Adjustment of strain along [11-20] under uniaxial stress to set the volume per atom of Ge (P6_3/mmc)

Problem: find the strain along [11-20] under uniaxial stress at which the volume per atom of Ge (P6_3/mmc) reaches 25.1 Å³ within 0.1 Å³. The volume per atom is calculated with RPBE in GPAW 26.7.0. The set of permitted settings is restricted to 0, +1, +2 and +3 %.

The search begins at 0 %, where the value obtained is 24.6 Å³. The setting +1 % is chosen next, since the value so far is too low and stretching a crystal usually gives it more volume. The calculation at +1 % gives 24.8 Å³. Right direction, insufficient step. Next run at +2 %: 24.9 Å³. Since the value approached the target without reaching it, the setting is moved further, to +3 %, giving 25.1 Å³. The deviation from 25.1 Å³ is within the tolerance. The search is complete after four runs.